Which of 10 crystals that contain gallium has an effective electron mass of 0.61 mₑ, within 0.02 mₑ? Candidates were calculated one after another with PBEsol in GPAW. Values of the minimum direct gap from earlier calculations are available for all candidates and are collected in the table below.

```
candidate	structure	minimum direct gap (eV)
CsGaTe2	C2/c	1.44
Cs2LiGaCl6	R-3m	3.06
Al2GaIn2Sb5	Cm	0.41
GaCuSeS	I2_12_12_1	0.41
GaInP2	P3m1	0.69
Li2Ga2Te3Se	Fmm2	0.31
Ga2Cu2SeS3	C2	0.56
AlGa2As3	I-4m2	0.81
Ga2S3	R-3c	0.71
LaAlGaSb3	P3m1	0.40
```

The choice of the next candidate was based on earlier results for crystals that contain gallium, in which a larger minimum direct gap mostly accompanies a larger effective electron mass. The first candidate, Ga2S3, gives an effective electron mass of 0.07 mₑ. Being too low, the value calls for a larger minimum direct gap. For CsGaTe2, with 1.44 eV, the result is 0.34 mₑ. The result falls short of the target. Moving to a larger minimum direct gap, we calculated Cs2LiGaCl6 (3.06 eV) and obtained 0.77 mₑ. With the results in hand and the search rule applied, the wanted crystal is expected to have a minimum direct gap between 1.44 eV and 3.06 eV. Among the candidates not yet tried, none lies in that range, and the search therefore ends here. The closest value was found for Cs2LiGaCl6, namely 0.77 mₑ.